Candidates among crystals that contain sulfur for a wanted formation energy

The question was which of these 11 crystals that contain sulfur has a formation energy of -0.79 eV/atom, give or take 0.02 eV/atom. I ran the candidates one by one with PBEsol+D3 in SIESTA 5.4.2.

The table lists the mean atomic mass of each candidate. These values were known beforehand.

```
candidate          mean atomic mass (u)
Cd6SeS5 (P31m)                     76.1
MgCd3Se2S2 (P3m1)                  72.9
In2SeS (P6_3mc)                    85.2
ZnS (P6_3mc)                       48.7
Al2SeS (P6_3mc)                    41.2
Ga4Te2SeS (P3m1)                   80.6
Ga2SeS (P6_3mc)                    62.6
KHS (P2_1/m)                       24.1
In4Te2SeS (P3m1)                  103.2
AgAuS (Cmcm)                      112.3
SiS2 (I-42d)                       30.7
```

I chose by mean atomic mass. In earlier results for crystals that contain sulfur, crystals with a higher mean atomic mass mostly have a higher formation energy.

1. Ga2SeS came first, with a result of -0.67 eV/atom.
2. That is too high, so I picked a crystal with a lower mean atomic mass: ZnS, at 48.7 u. It gave -0.80 eV/atom.

This one fits, so I stopped here.